**The effective electron mass of crystals that contain gallium and the search for a target value**

Among 10 crystals that contain gallium, the one with an effective electron mass of 0.23 mₑ, within 0.01 mₑ, is sought. The effective electron mass is calculated for one candidate at a time, with PBE+D3 in SIESTA. The band gap of each candidate is known from earlier calculations. The values are listed below.

```
candidate    structure  band gap (eV)
Ga2In3AsP4         R3m          0.410
Ga7InSe4S4          Cm          0.936
Cs3RbGa4S8          C2          3.087
La2AlGaO6         C2/m          3.859
Ga2In2Se3S          Cm          0.435
AlGaAg2Te4         I-4          0.763
GaInP2              Cm          0.989
LiGaTe2          I-42d          1.666
Ga3AlN4             Pm          2.335
Ga3In5Se5S3         Pm          0.463
```

For crystals that contain gallium, earlier results indicate that band gap and effective electron mass mostly rise together. The candidates are chosen with this in mind.

The search begins with AlGaAg2Te4. It gives 0.09 mₑ. The result is too low. A larger band gap is therefore sought. LiGaTe2 is chosen (1.666 eV), and it gives 0.23 mₑ. The target of 0.23 mₑ is met by this crystal. The search stops here.